Calculations with PBE in VASP tell us at which thickness of a hydrogen-capped film with (110) faces the band gap of SiSn (zinc blende) equals 1.92 eV within 0.05 eV. Only the settings 4.3, 6.4, 8.6 and 10.7 Å are available for a run, and the search stays within them.

The first run, at 8.6 Å, gives 1.15 eV.

This is too low, and a single run does not show which way to go. A second run at 4.3 Å gives 1.89 eV.

With this value inside the tolerance, no further run is needed.